# Biaxial strain in the (001) plane and the density of CuSbS2 (Pnma)

Problem: determine the biaxial strain in the (001) plane that gives CuSbS2 (Pnma) a density of 4.777 g/cm³ ± 0.007 g/cm³. Method: PBE, as run in VASP. The admissible settings are -0.8, 0, +0.8 and +1.6 %, and no values between them are computed.

We begin at 0 %, which yields 4.863 g/cm³. So far the value is too high. It is known that stretching a crystal usually lowers its density. The search therefore moves to +1.6 %, with the result 4.777 g/cm³. Since this value is within the tolerance, no further run is needed. In total, the search took two runs.